Which of the crystals of space group I-4 that contain nitrogen meets a target effective electron mass

Calculations with r2SCAN in VASP 6.6.1 search 13 crystals of space group I-4 that contain nitrogen for an effective electron mass of 0.27 mₑ, within 0.02 mₑ, one candidate at a time. For each candidate, earlier calculations already provide the band gap. The following table summarises these values.

| candidate | band gap (eV) |
|---|---|
| Al4As2PN | 1.29 |
| YScGa2N4 | 2.92 |
| HfSi5N8 | 3.96 |
| Zn2AlPN4 | 3.49 |
| AlIn2BN4 | 1.82 |
| SiGe5N8 | 2.77 |
| ScZn2PN4 | 2.57 |
| YGa2InN4 | 1.69 |
| HfGe5N8 | 1.88 |
| HfSn5N8 | 0.77 |
| Zn2InPN4 | 1.84 |
| Zn2GaPN4 | 2.88 |
| AlIn2AsN4 | 0.50 |

Among crystals of space group I-4 that contain nitrogen, a larger band gap mostly goes with a larger effective electron mass, as earlier results show. The search uses this to pick candidates. The first candidate is YGa2InN4, and its effective electron mass is 0.21 mₑ. The result falls short of the target. We turn to a crystal with a larger band gap, Zn2InPN4 with 1.84 eV, and obtain 0.26 mₑ. This meets the target of 0.27 mₑ, so this crystal is the one sought.